**Target strain normal to the plane for BaAsF (Cmcm): a search over biaxial strain in the (001) plane**

At which biaxial strain in the (001) plane does the strain normal to the plane of BaAsF (Cmcm) reach -0.5 %, within 0.1 %? I answer this with rev-vdW-DF2 calculations in CP2K 2026.2. The settings I can compute are limited to -2, -1, +1 and +2 %.

Starting at -2 %, I get 0.8 %. My current result is too high, and a crystal that is stretched in a plane usually gets thinner across it. I therefore chose -1 % and obtained 0.4 %. A straight line through the last two runs reaches the target at about +1.2 %. The nearest available setting is +1 %, which gives -0.5 %. That is within the tolerance, so the search ends here.

The table below lists every run described above, in the order I made them.

| strain (%) | normal strain (%) |
|---|---|
| -2 | 0.8 |
| -1 | 0.4 |
| 1 | -0.5 |